For Si3GeC2 (Cm), we look for the biaxial strain in the (001) plane at which the density equals 3.79 g/cm³ within a tolerance of 0.01 g/cm³. The answer is found by running PBEsol calculations in GPAW at several settings. The settings available for runs are -0.75, 0, +0.75 and +1.5 %, and each run uses exactly one of them.

Starting at -0.75 %, the value obtained is 3.82 g/cm³. The result up to here was too high. Given that stretching a crystal usually lowers its density, the appropriate next setting was +0.75 %, and it gave 3.76 g/cm³. A linear estimate from the last two runs places the target near 0.00 %, so the next run is made at the nearest available setting, 0 %. It yields 3.79 g/cm³. That result lies close enough to the target of 3.79 g/cm³, and no further runs were needed.